# Which strain along [010] under uniaxial stress gives Si2GeN4 (Cc) the wanted band gap

For Si2GeN4 (Cc), the strain along [010] under uniaxial stress that gives a band gap of 3.369 eV, within 0.006 eV, is sought here with PBE+D3(BJ) in SIESTA. PBE was used beforehand to relax the crystal structures. Calculations can be carried out only at the following settings: -2.4, -1.6, -0.8 and 0 %.

The search starts at 0 %, which gives 3.275 eV.

With the first run at the end of the available range and its result too low, all remaining candidates lie on one side. -1.6 % is tried next and gives 3.369 eV.

This is within the tolerance of the target, and the search ends.